Here I looked for the pressure that gives TiGa5Co (P4/mmm) a lattice parameter a of 4.0147 Å, allowing a deviation of 0.0060 Å. All runs used PBE in GPAW. One thing to be aware of is that the setting cannot be varied freely. Runs are possible at 0, 3, 6 and 12 GPa and at no other values.

The first run, at 0 GPa, gives 4.0866 Å. The current result is too high, and pressure usually shortens the lattice parameters. Putting those two together, the next setting to try was 3 GPa. It gave 4.0492 Å. A straight line through the last two runs reaches the target at about 5.8 GPa. The nearest setting available is 6 GPa, which gives 4.0162 Å. That meets the target: at 6 GPa the value is 4.0162 Å, close enough to 4.0147 Å. It took three runs in all.